**The mean nearest-neighbour distance of TaNbO5 (P2_1/m) as a function of biaxial strain in the (001) plane**

At which biaxial strain in the (001) plane does the mean nearest-neighbour distance of TaNbO5 (P2_1/m) reach 1.935 Å, within 0.003 Å? I answer this question with calculations using PBE in SIESTA. Calculations are available only at the following settings: -1.5, 0, +1.5 and +3 %.

The first run, at +1.5 %, gives 1.952 Å. The value so far is too high. Since stretching a crystal usually moves its atoms apart, I move to 0 %, which gives 1.933 Å. With this result inside the tolerance, no further runs are needed. The search took two runs. Interpolation between the calculated points places exactly 1.935 Å at approximately +0.16 %.